Screening of crystals that contain silicon for a target band gap

The task is to find which of 11 crystals that contain silicon has a band gap of 3.098 eV, within 0.200 eV. The band gap is calculated for one candidate at a time with HSE06@PBE in GPAW. All calculations used geometries relaxed beforehand with LDA. The mean atomic mass of each candidate is already known and is listed below.

```
candidate           mean atomic mass (u)
SiSnPbO6 (P2)                      50.00
Zn4Si3GeP8 (P-4)                   41.64
Mg2SiGeO6 (R3)                     24.53
SiSe2 (Fdd2)                       62.01
K2SiF6 (Fm-3m)                     24.47
Mg2SiGeN4 (P2_1)                   25.67
MgSiN2 (Pna2_1)                    20.10
Y2Si3O9 (P6_3/mcm)                 29.00
SiO2 (P6_222)                      20.03
SiGeSnO6 (P2)                      35.05
ZrSi7C8 (P3m1)                     23.99
```

Among crystals that contain silicon, a higher mean atomic mass has mostly been found together with a smaller band gap in earlier results. This trend is used to select candidates. Y2Si3O9 is calculated first and gives 6.564 eV. Since the value is above the target, SiSnPbO6 is chosen next for its higher mean atomic mass of 50.00 u. It yields 3.314 eV. The result exceeds the target. The next candidate has a higher mean atomic mass: SiSe2 (62.01 u), which gives 3.145 eV. The result matches the target, which identifies this crystal as the one sought and ends the search.